Which share of Ti replaced by Pb gives TiO (P-62m) a density of states near the Fermi level of 1.396 states/eV per atom, within 0.010 states/eV per atom? Calculations with GFN1-xTB in tblite 0.8.0 settle this. We can run the calculations only at 0, 5.56, 11.11 and 16.67 %.

Starting at 5.56 %, we obtain 1.303 states/eV per atom. The value is too low. With only one run we cannot tell the direction, so a second run at 16.67 % follows and gives 1.398 states/eV per atom. The result falls within the tolerance, and we stop after two runs.